The task is to find the pressure at which NaBr (rock salt) has a bulk modulus of 38.7 GPa, within 1.0 GPa. The runs use PET-OMAD-S in UPET. The set of possible settings is fixed. It consists of 0, 2, 4 and 6 GPa.

Start at 0 GPa. Result: 20.7 GPa.

A value that is too low at an end setting leaves one direction open. The search takes that direction. 2 GPa gives 30.5 GPa.

Draw a straight line through the last two results. It meets the target at roughly 3.7 GPa. Next run: 4 GPa, giving 38.1 GPa.

That meets the tolerance, and the search stops after three runs.